## Mean nearest-neighbour distance screening of crystals of space group Imm2 against a target value

Which of 12 crystals of space group Imm2 has a mean nearest-neighbour distance of 2.44 Å, within 0.03 Å? To answer this, candidates are calculated one after another using MACE-MPA-0 in MACE. The table below lists the known mean atomic mass of each candidate.

| candidate | mean atomic mass (u) |
|---|---|
| Zr3Si3N8 | 33.57 |
| Al5As4P | 46.56 |
| Zn5TeSeS3 | 62.97 |
| Ga2BP3 | 40.53 |
| HfTi2WO8 | 48.84 |
| MgZn3CoO5 | 35.94 |
| ZrSi2SnC2 | 48.35 |
| TaMoN2 | 76.23 |
| MgZn2Se3 | 65.33 |
| TiWN2 | 64.93 |
| GeSn2Pb3 | 155.27 |
| Nb4SiGe2Sn3 | 90.11 |

Previous results show a tendency, within crystals of space group Imm2, for a higher mean atomic mass to go with a larger mean nearest-neighbour distance. This informs the order in which candidates are examined.

MgZn2Se3 is taken first, and its mean nearest-neighbour distance is 2.51 Å.

Since the result is above the target, Zn5TeSeS3 is chosen next for its lower mean atomic mass of 62.97 u. Its result is 2.42 Å.

With this the search is complete after two runs: this is the crystal required.